# Selecting among crystals of four elements by longitudinal speed of sound

This section searches 13 crystals of four elements for a longitudinal speed of sound of 6.131 km/s, with a tolerance of 0.070 km/s. The calculations use r2SCAN in the unnamed plane-wave code and proceed candidate by candidate. For each candidate, the mean atomic mass is known in advance, as listed below.

```
candidate,structure,mean atomic mass (u)
TiVCN,P3m1,31.21
TiMoSi2Ge2,F222,57.54
Tl2CuAuO2,C2/m,116.88
Al5Ga3As4N4,Cm,43.74
Mg4HfSiO8,F-43m,30.84
BaZr2SnO6,Pmm2,53.45
HfTiAsC,P4/mmm,78.32
MgZr2IN3,P4/mmm,53.67
MnCoRhGe,F-43m,72.35
La4Zr3HfO14,R-3m,55.99
Nb4Si2CN,P-3m1,56.73
ScInCu2O4,P-3m1,43.86
Al6Sb3As2P,P3m1,59.00
```

Among crystals of four elements, a higher mean atomic mass has in earlier results mostly gone together with a lower longitudinal speed of sound. The search draws on this tendency. The search starts with TiVCN. The result is 9.411 km/s. The next candidate, MnCoRhGe, has a higher mean atomic mass of 72.35 u, since the last result was too high. It gives 5.690 km/s. A linear estimate gives a mean atomic mass of about 67.47 u for the target. Of the candidates left, Al6Sb3As2P lies closest, at 59.00 u. It gives 5.509 km/s. Contrary to the rule of thumb, Al6Sb3As2P takes the result further from the target. Other factors besides the mean atomic mass must play a part. We go on. Since the value is too low, the next candidate should have a lower mean atomic mass. For BaZr2SnO6 (53.45 u), the result is 6.022 km/s. Too low a result points to a crystal with a lower mean atomic mass. The choice is ScInCu2O4, with 43.86 u. It yields 6.081 km/s. This value is close enough to the target of 6.131 km/s. The search among the crystals ends here.